A search through films with (100) faces for a wanted minimum direct gap

Which of 12 films with (100) faces has a minimum direct gap of 1.8 eV, within 0.1 eV? To answer this, the minimum direct gap was calculated one candidate at a time using LDA in the unnamed plane-wave code. For each of the candidates, the mean nearest-neighbour distance had already been calculated previously, and the values are listed below.

```
candidate	crystal structure	film	mean nearest-neighbour distance (Å)
CeO2(100)	I4_1/amd	4.2 Å	2.1165
Te5Se(100)	C2	11.8 Å	2.7220
Sc2SeS2(100)	I-4m2	3.8 Å	2.4187
Si2Ge3C(100)	Imm2	3.6 Å	1.9860
SiGeN2O(100)	P2_1	14.3 Å	1.6747
Al2GaInN4(100)	I-4	4.5 Å	1.7903
Sr2ZrTiO6(100)	I4/m	5.6 Å	1.9865
Cs2TiIBrCl4(100)	I4mm	7.4 Å	2.6285
Y4Te4SeS(100)	Imm2	8.9 Å	2.7920
Bi2SeO2(100)	I4/mmm	7.7 Å	2.2940
ZrTi3O8(100)	Cmmm	9.7 Å	1.8787
YBiTeO2(100)	I4mm	7.8 Å	2.3309
```

Earlier results for films with (100) faces show that those with a larger mean nearest-neighbour distance mostly have a smaller minimum direct gap, and this trend was used to guide the choice of candidates. The first calculation was done for Te5Se(100), and the result is 0.7 eV. Since the result is too low, I chose a crystal with a smaller mean nearest-neighbour distance next, namely Bi2SeO2(100) (2.2940 Å), and it gives 1.5 eV. A linear estimate from the last two results places the target near a mean nearest-neighbour distance of 2.1335 Å. Among the candidates left, CeO2(100) is closest at 2.1165 Å, and its result is 1.7 eV. As this falls within the allowed deviation from 1.8 eV, this crystal is the one that was sought, and the search stopped here.